This record addresses the following question: which of 16 crystals that contain gallium has a formation energy of -1.674 eV/atom, within 0.070 eV/atom? The formation energy is calculated for one candidate at a time with LDA in VASP.

The table below lists, for each candidate, the volume per atom obtained in earlier calculations.

```
candidate    structure  volume per atom (Å³)
Al2Ga2In3P7        R3m                 21.94
Ga3PO7             R3m                 10.82
Ga3Sb2As         I-4m2                 25.85
GaIn4CuO8        F-43m                 12.34
AlGa3In2Sb6         Pm                 29.91
GaS             I4/mcm                 19.25
GaInBiAs          P3m1                 29.00
Lu2ScGaS6        P-6m2                 21.69
GaAgTeO            R3m                 17.81
Al2Ga2InAs5        R3m                 23.30
Ga2InAs3         I-4m2                 23.82
Al2GaInS6           R3                 18.04
MnGa2Ni        Heusler                 11.53
Sc4GaN5           R-3m                 10.56
YScGa10Pt2        Pmmm                 17.07
Ga5Sb2As2P         R3m                 23.82
```

The choice of candidate is guided by earlier results for crystals that contain gallium: where the volume per atom is larger, the formation energy is mostly higher as well.

1. Ga3Sb2As is taken first. Its formation energy comes out as -0.158 eV/atom.
2. The value is above the target. Next comes a crystal with a smaller volume per atom: GaIn4CuO8, at 12.34 Å³. Its result is -1.711 eV/atom.

This value lies within the tolerance, which identifies the crystal sought. The search stops after two runs.